**Selection by maximum zone-centre phonon frequency without LO shift within a set of crystals of space group P-43m that contain selenium**

Using PBE in VASP, we calculated the maximum zone-centre phonon frequency without LO shift for one candidate at a time in order to find which of 12 crystals of space group P-43m that contain selenium reaches 155.8 cm⁻¹ within 5.0 cm⁻¹.

The volume per atom of each candidate, as obtained in earlier calculations, appears in the table below.

```
candidate  volume per atom (Å³)
Na3CaYSe4                31.356
NbCu3Se4                 23.492
NbAu3Se4                 28.717
Be4Se3S                  16.633
ZnCd3Se4                 28.208
Mg4TeSe3                 28.659
Zn4TeSe3                 25.041
Mg3ZnSe4                 26.065
Cd4Te3Se                 34.573
Na3SrYSe4                32.873
TaCu3Se4                 23.611
NbAg3Se4                 30.551
```

For crystals of space group P-43m that contain selenium, previous calculations indicate that those with a larger volume per atom mostly have a lower maximum zone-centre phonon frequency without LO shift, and the next candidate was chosen on this basis.

For the first candidate, Zn4TeSe3, the calculation gave 195.5 cm⁻¹.

To lower the value, a candidate with a larger volume per atom was selected. ZnCd3Se4, with 28.208 Å³, gave 180.3 cm⁻¹.

Fitting a straight line to the last two results suggests a volume per atom of roughly 33.313 Å³. Na3SrYSe4, at 32.873 Å³, is the closest of the candidates left and gave 229.9 cm⁻¹.

Contrary to the rule of thumb, the value for Na3SrYSe4 lies further from the target, so the volume per atom is not all that matters. The search was continued. With the result above the target, the search moved to Cd4Te3Se, whose volume per atom is larger at 34.573 Å³, and obtained 152.9 cm⁻¹.

This crystal thus satisfies the target of 155.8 cm⁻¹ and concludes the search.